This entry documents a search for the strain along [001] under uniaxial stress at which Sr2TiO4 (I4/mmm) attains a maximum zone-centre phonon frequency without LO shift of 584 cm⁻¹ (tolerance 1 cm⁻¹), using PBEsol in VASP 6.6.1. Results exist for the settings -1.5, -1, -0.5 and 0 % only. Intermediate settings were not computed.

At 0 %, the initial calculation yields 557 cm⁻¹.
A value that is too low at the outermost setting leaves only one direction open. This was the outcome of the first run, and the search continued with -0.5 %, which gave 565 cm⁻¹.
A straight line through the last two runs reaches the target at about -1.69 %. The nearest available setting is -1.5 %, which gives 583 cm⁻¹.
The search therefore ends, having required three runs in total.

The following table gives all runs described above, in the order in which they were made.

```
strain (%)  max. phonon at Γ, no LO shift (cm⁻¹)
0                                            557
-0.5                                         565
-1.5                                         583
```